## Search over biaxial strain in the (001) plane for a target volume per atom of PbTiO3 (I4/m)

At which biaxial strain in the (001) plane does the volume per atom of PbTiO3 (I4/m) reach 14.641 Å³, within 0.020 Å³? This is determined by calculations with PBEsol in GPAW. No settings other than 0, +0.75, +1.5 and +2.25 % can be run.

Run 1, at 0 %: 14.473 Å³.

Because stretching a crystal usually gives it more volume, and the value obtained so far is too low, the search was moved to +1.5 %. This run gave 14.800 Å³.

The last two runs, joined by a straight line, put the target near +0.77 %. At +0.75 %, the nearest available setting, 14.636 Å³ is obtained.

This falls within the tolerance, so no further settings were tried.

The table below lists each run described above, in the sequence in which it was made.

| strain (%) | volume per atom (Å³) |
|---|---|
| 0 | 14.473 |
| 1.5 | 14.800 |
| 0.75 | 14.636 |